The task is to find the pressure at which the lattice parameter a of Zr2Hf5N7 (C2/m) reaches 13.88 Å, within 0.01 Å, using vdW-DF-cx calculations in SIESTA 5.4.2. Runs are possible at 0, 3, 6 and 9 GPa only, so the answer has to be one of these settings.

With the setting at 0 GPa, the first result is 13.98 Å.
So far the result is too high, and because pressure usually shortens the lattice parameters, the search moves to 6 GPa. There the calculation gives 13.88 Å.
Here the target of 13.88 Å is met within the tolerance, after two runs in total.